Question: which of 9 crystals that contain sulfur has a density of 4.41 g/cm³, within 0.08 g/cm³? The density is calculated for one candidate at a time with PBE in VASP 6.6.1. Candidates with their known mean atomic mass:

```
candidate         mean atomic mass (u)
MgCd2SeS2 (P3m1)                    65
Cu2SnS3 (Cc)                        57
Cd4TeSe2S (Cm)                      96
CaZrS3 (R32)                        45
CaMnS3 (P6_3mc)                     38
TaVS5 (C2/m)                        56
Cd4SeS3 (Amm2)                      78
Al2In2S3O3 (R3)                     43
Sn4Se3S (Pmmm)                      93
```

Earlier results for crystals that contain sulfur show that a higher mean atomic mass mostly goes with a higher density. This guides the choice of the next candidate. For TaVS5, calculated first, the result is 3.30 g/cm³. A higher mean atomic mass should raise the result. Candidate Cd4SeS3 (78 u) gives 4.80 g/cm³. A lower mean atomic mass should lower the result. Candidate MgCd2SeS2 (65 u) gives 4.13 g/cm³. End of search, three runs in total. By the results and the rule used to choose candidates, the mean atomic mass sought lies between 65 u and 78 u. No untried candidate has a mean atomic mass in this window. Closest: MgCd2SeS2, with 4.13 g/cm³.